Calculations with the unnamed code at the PBE level were used to find the pressure for which the shortest interatomic distance of Ir (fcc) lies within 0.005 Å of 2.675 Å. Only a fixed set of settings could be run, namely -2, -1, 0, 1.8, 18, 30 and 45 GPa.

A first run at 0 GPa resulted in 2.737 Å.

The last result was too high, and because pressure usually brings the atoms closer together, the following run used 18 GPa. It returned 2.695 Å.

From a straight line through the previous two runs, I estimated about 26.6 GPa. The nearest setting available was 30 GPa, where the value came out as 2.672 Å.

The result meets the target of 2.675 Å within the tolerance, which ended the search after three runs.

The runs described above are listed below in the order in which I carried them out.

| pressure (GPa) | shortest distance (Å) |
|---|---|
| 0 | 2.737 |
| 18 | 2.695 |
| 30 | 2.672 |